This search aims to identify, among 13 crystals that contain barium, one whose volume per atom equals 28.1 Å³ within 0.8 Å³. The volume per atom of each candidate is computed individually with PBE in VASP.

The table below gives the known mean atomic mass of every candidate.

| candidate | mean atomic mass (u) |
|---|---|
| Ba3ZrHf2O9 (P-3m1) | 67 |
| Ba2LaSbO6 (Fm-3m) | 63 |
| BaZrSb6 (C2/m) | 120 |
| Ba2TaFeO6 (Fm-3m) | 61 |
| Ba2SrTi3O9 (Pm) | 43 |
| BaSrSb4O12 (P2/m) | 50 |
| Ba3CaSb2O (P4/mmm) | 102 |
| BaHg2SnSe4 (I222) | 122 |
| BaMgC2O6 (R-3c) | 28 |
| Ba3MnP3 (Cmce) | 80 |
| Ba2LaNbO6 (Fm-3m) | 60 |
| BaCa2MnAs3 (Pnma) | 71 |
| BaLiGaF6 (P312) | 36 |

The choice of the next candidate is guided by earlier results for crystals that contain barium, in which a higher mean atomic mass is mostly accompanied by a larger volume per atom.

The first calculation concerns BaMgC2O6. Its volume per atom comes out at 12.7 Å³. This is below the target, so a crystal with a higher mean atomic mass is taken next. The choice is BaCa2MnAs3, whose mean atomic mass is 71 u, and it gives 27.9 Å³. This satisfies the tolerance, so the crystal is the one sought. The search required two runs in total.